To find which of 13 films that contain tungsten reaches a surface energy of 3.600 J/m² within 0.100 J/m², the candidates are calculated in turn with PBE in VASP. Before the search begins, the mean nearest-neighbour distance of each candidate is taken from earlier calculations and listed in the table that follows.

```
candidate      crystal structure    film  mean nearest-neighbour distance (Å)
VWCN(11-20)                  R3m   4.6 Å                               1.9981
MgWO4(001)                  P2/c   7.5 Å                               1.8590
WMo3N2(100)                 Imm2   6.3 Å                               2.0807
VWC(100)                  Pmn2_1   5.9 Å                               2.0008
CrW4(0001)                  R-3m   4.5 Å                               2.4796
VWO4(100)                   Cmmm  13.3 Å                               1.9055
WSiGe(010)                  Cmcm   4.0 Å                               2.5192
WSi2(001)                 I4/mmm  11.7 Å                               2.5744
W2Mo(010)                   Cmmm   9.5 Å                               2.6716
WMoSi4(100)                 Cmmm   4.6 Å                               2.5328
TaWO4(010)                  Cmmm   7.1 Å                               1.9721
TiNi4W(100)                 C2/m   7.8 Å                               2.5316
Co2ReWP2(100)             Pmn2_1   7.6 Å                               2.2686
```

In earlier results for films that contain tungsten, the surface energy mostly rises with the mean nearest-neighbour distance, so that a larger mean nearest-neighbour distance goes with a higher surface energy. The candidates are chosen accordingly.

The first calculation is for WMo3N2(100). Its surface energy comes out as 2.038 J/m². Since the value is too low, a candidate with a larger mean nearest-neighbour distance is chosen next. This is WSi2(001), whose mean nearest-neighbour distance is 2.5744 Å, and its result is 2.502 J/m². The result is below the target. The search therefore moves to a crystal with a larger mean nearest-neighbour distance, W2Mo(010) (2.6716 Å), which gives 3.618 J/m². This value matches 3.600 J/m² within the tolerance, so this crystal is the one that was looked for.